The biaxial strain in the (0001) plane at which the minimum direct gap of WMoSeS3 (P3m1) reaches 1.03 eV, within 0.02 eV, was sought by calculations at the PBE level with GPAW 26.7.0. The crystal structures had been relaxed beforehand with PBE+D3(BJ). Only the settings -1.6, -0.8, 0 and +0.8 % can be used for the runs.

The first run, at +0.8 %, gave 0.71 eV.
A value below the target was obtained in the first run, which used a setting at one end of the range. The search is therefore continued on the one remaining side, with 0 %. The result is 0.81 eV.
Drawing a straight line through the last two points yields about -1.76 % for the target. The next run was therefore performed at -1.6 %, giving 1.02 eV.
The target of 1.03 eV is thus met within the tolerance, and the search is ended after three runs.